The band gap of AlB3N4 (P-43m) is to be brought to 3.24 eV, with a tolerance of 0.01 eV, by varying the shear strain between [110] and [001]. All values are obtained from PBEsol calculations in FLEUR MaX-R8.1. Calculations can be carried out at the following settings only: 0, +1.12, +2.25 and +3.38 %.

The first run, at 0 %, gives 3.44 eV. At the first setting, which lies at one end of those available, the value is too high. It follows that the next candidate is +1.12 %. This run gives 3.38 eV. From a linear estimate based on the last two results, the target should be reached near +3.7 %. The run is therefore made at +3.38 %, the closest setting available, and 3.25 eV is obtained. The required value, 3.24 eV, is reproduced within the tolerance, and the search is concluded.